**Dependence of the minimum optical phonon frequency of Al5InN6 (P3m1) on pressure**

This section determines the pressure at which the minimum optical phonon frequency of Al5InN6 (P3m1) equals 76.2 cm⁻¹ to within 0.3 cm⁻¹, using PBEsol calculations in VASP. The available runs are restricted to 0, 5, 10, 15 and 20 GPa, and no intermediate settings can be computed.

The initial run is made at 0 GPa and yields 76.8 cm⁻¹. The search began at an extreme of the available settings. The value obtained there was too high, which leaves only settings on one side. Of these, 5 GPa is taken next and gives 75.2 cm⁻¹. The search ends without a suitable setting. Although 76.2 cm⁻¹ lies between the results for the adjacent settings 0 GPa and 5 GPa, both fall outside the tolerance. The nearer result is that for 0 GPa, 76.8 cm⁻¹, and a straight line between the two reaches the target at about 1.9 GPa.